Which of 11 crystals that contain hafnium has a bulk modulus of 272.08 GPa, within 6.00 GPa? The bulk modulus is calculated for one candidate at a time with PET-OMat-S in UPET.

The table lists the formation energy of each candidate as obtained in earlier calculations.

| candidate | structure | formation energy (eV/atom) |
|---|---|---|
| HfTa2W3C6 | Pm | −0.277 |
| ScHfIr4 | F-43m | −0.710 |
| Hf3Si3N8 | R-3m | −1.081 |
| Sc2HfNbAg4 | Pmm2 | 0.011 |
| HfZnPd6 | P4/mmm | −0.617 |
| HfNb2CN2 | C2/m | −1.108 |
| HfGeN2 | C2/m | −0.649 |
| ZrHf2TaN4 | Cmmm | −1.597 |
| HfRh3 | Cu3Au type | −0.746 |
| ZrHfRuN3 | P2_1/m | −1.108 |
| Hf2GaSi | Pmn2_1 | −0.678 |

Among crystals that contain hafnium, a higher formation energy has mostly gone with a lower bulk modulus in earlier results. The choice of candidates follows this rule.

Hf3Si3N8 is taken first and gives 230.54 GPa. Too low, so the search turns to a lower formation energy, choosing HfNb2CN2 (−1.108 eV/atom), which gives 265.30 GPa. Since the value is too low, ZrHf2TaN4 follows, with its lower formation energy of −1.597 eV/atom. The result is 270.95 GPa. The search ends here, as this crystal fulfils the requirement.